Using PET-OMAD-S in UPET 0.3.1, I looked for the biaxial strain in the (010) plane at which the density of GaAlAs2 (C222) equals 4.523 g/cm³ to within 0.010 g/cm³. The settings available to me were limited to -1.5, 0, +1.5 and +3 %.

I began with 0 %, which gives 4.481 g/cm³.
So far the value was too low. It is well established that stretching a crystal usually lowers its density, so the next setting to try was -1.5 %, and it gave 4.551 g/cm³.
Neither -1.5 % nor 0 % comes close enough, even though these neighbouring settings bracket the target of 4.523 g/cm³. Of the two, -1.5 % gets nearer, with 4.551 g/cm³. Drawing a straight line between their results, I estimate the target would be reached at about -0.9 %.